Among 12 crystals that contain aluminium, one with a shear modulus of 16.38 GPa, within 4.00 GPa, is sought. The shear modulus is calculated for one candidate at a time at the SevenNet-l3i5 level with SevenNet 0.13.0.

For each candidate, the formation energy obtained in earlier calculations is summarised in the table below.

```
candidate      structure  formation energy (eV/atom)
AlCuPt2            I-4m2                      -0.599
LaAl2BiO6         P4/mmm                      -2.664
Cr2AlAs             P2_1                      -0.083
Hf2NbAlN4          I-4m2                      -1.301
Al5NiCu               Cm                      -0.263
AlInSbN              R3m                       0.007
Al2GaIn5As2P6         Cm                      -0.315
AlMo3               Immm                      -0.104
NaLiAl2O4           C2/m                      -2.610
Al3In5Sb5P3           Pm                      -0.195
Al3GaSb2P2         P-4m2                      -0.347
LaLuAl2O6         P4/mmm                      -3.218
```

In previous results for crystals that contain aluminium, the formation energy and the shear modulus tend to move in opposite directions, so a higher formation energy is taken to indicate a lower shear modulus when candidates are selected.

A value of 28.36 GPa is obtained for Al3GaSb2P2, the first candidate. A higher formation energy is sought next because the value is too high, and AlInSbN, with a formation energy of 0.007 eV/atom, gives 14.56 GPa. This result is within the tolerance, so this crystal was identified as the one sought.